Transverse speed of sound of crystals of space group R3m: search for a target value

Calculations with PBEsol in the unnamed code determine the transverse speed of sound of 15 crystals of space group R3m, one at a time, until one comes to 3.74 km/s, within 0.10 km/s.

Below is the mean nearest-neighbour distance of each candidate, taken from earlier calculations.

| candidate | mean nearest-neighbour distance (Å) |
|---|---|
| NbWC | 2.128 |
| Ba2ClF3 | 2.639 |
| Zn5Cd2Te7 | 2.651 |
| Cd2SbCl | 2.745 |
| SiGe4SnN8 | 1.901 |
| GaCdSbSe | 2.555 |
| Zn5Cd2Se7 | 2.464 |
| InAuTe2 | 2.746 |
| Al3Ga2AsP4 | 2.372 |
| Zn5Cd2S7 | 2.343 |
| In4CdSb4S | 2.728 |
| TaVMoC2 | 2.099 |
| Cs4CdAsP | 3.086 |
| Mg2Zn3TeSe4 | 2.493 |
| Ga3In2As2P3 | 2.423 |

For crystals of space group R3m, earlier results link the mean nearest-neighbour distance to the transverse speed of sound: where the mean nearest-neighbour distance is larger, the transverse speed of sound is mostly lower. The choice of candidates follows this.

Ga3In2As2P3 comes first and gives a transverse speed of sound of 2.79 km/s. With the value too low, the next candidate is NbWC, with a smaller mean nearest-neighbour distance (2.128 Å). It yields 2.59 km/s. Against expectation, NbWC gives a value further from the target. The mean nearest-neighbour distance is not the whole story, and further candidates follow. With the value too low, the next candidate is SiGe4SnN8, with a smaller mean nearest-neighbour distance (1.901 Å). It yields 5.04 km/s. A linear estimate from the last two results gives a mean nearest-neighbour distance of about 2.021 Å. Of the remaining candidates, TaVMoC2 (2.099 Å) is closest. It yields 3.75 km/s. This crystal meets the target of 3.74 km/s, so the search stops here.